Among 10 crystals that contain tin, one is sought whose band gap equals 1.94 eV within 0.08 eV. The candidates are calculated one after the other with HSE06 in the unnamed plane-wave code. The geometries used here come from a relaxation carried out beforehand with PBE+D3(BJ).

The table below lists the mean atomic mass of each candidate, which is already known.

\begin{tabular}{lrr}
\hline
candidate & structure & mean atomic mass (u) \\
\hline
SnTe5 & Cmcm & 126.1 \\
W2MoSnS8 & Pmm2 & 69.9 \\
HfSnSe2S2 & Cm & 86.5 \\
SnO & Cmce & 67.4 \\
SnSe2 & CdI2 type & 92.2 \\
MgSnO2 & Pm & 43.8 \\
SnSeS & C2/m & 76.6 \\
Pt3SnSe7S & P3m1 & 107.4 \\
TiWSnSe6 & Cm & 91.6 \\
GeSnSe2S2 & P2\_1/m & 68.9 \\
\hline
\end{tabular}

The choice is guided by earlier results for crystals that contain tin: where the mean atomic mass is higher, the band gap mostly takes a smaller value.

1. Starting with SnTe5, the calculated band gap is 0.00 eV.
2. Since the value is too low, a candidate with a lower mean atomic mass is chosen, namely HfSnSe2S2 (86.5 u). The calculation gives 1.35 eV.
3. A straight line through the last two results puts the target at a mean atomic mass of about 69.2 u. Of the crystals left, GeSnSe2S2 comes nearest, with 68.9 u. It gives 1.00 eV.
4. For GeSnSe2S2, the result moved in the wrong direction, which shows that the mean atomic mass is not the sole guide. The search is continued. As the value falls short of the target, the next candidate should have a lower mean atomic mass. This is MgSnO2, at 43.8 u, which gives 2.83 eV.
5. As the value exceeds the target, the next candidate should have a higher mean atomic mass. This is SnO, at 67.4 u, which gives 1.89 eV.

This crystal therefore satisfies the condition, and the search ends after five runs.